Tuning the lattice parameter c of Sr2Ti3PbO9 (P4/mmm) by pressure

This search varies the pressure for Sr2Ti3PbO9 (P4/mmm). The target is a lattice parameter c of 11.542 Å, give or take 0.030 Å. The calculations use r2SCAN in VASP. Calculations can be done for 0, 4, 8 and 16 GPa and for no other setting.

The search begins with a run at 0 GPa, which gives 11.772 Å. The current value is too high. The next setting follows from physics, because pressure usually shortens the lattice parameters. We choose 4 GPa. It yields 11.693 Å. A straight line through the two latest points suggests 11.6 GPa. Running at 8 GPa, as close as the settings allow, gives 11.620 Å. By a linear estimate, the target lies at about 12.3 GPa. The next run is at 16 GPa, the nearest available setting. It yields 11.492 Å. The target of 11.542 Å lies between the results for 8 GPa and 16 GPa. Neither result is within the tolerance. The closer one is 16 GPa, with 11.492 Å. A straight line between the two results reaches the target at about 12.9 GPa.